This section determines the strain along [110] under uniaxial stress at which the minimum direct gap of BAsO4 (I-4) reaches 5.37 eV, within 0.01 eV. The question is answered by calculations with r2SCAN in VASP. The calculations rest on crystal structures obtained beforehand by relaxation with PBE. The set of permitted settings comprises 0, +1, +2 and +3 % and nothing beyond these.

A first calculation is carried out at +3 % and returns 5.27 eV. At the limit of the range the value obtained was lower than required. The search therefore moves inward to +1 %, for which the calculation gives 5.35 eV. The last step went in the right direction but not far enough. The next run is therefore made at 0 %, further along, and gives 5.38 eV. The target is thereby reached within the tolerance, and the search closes after three runs.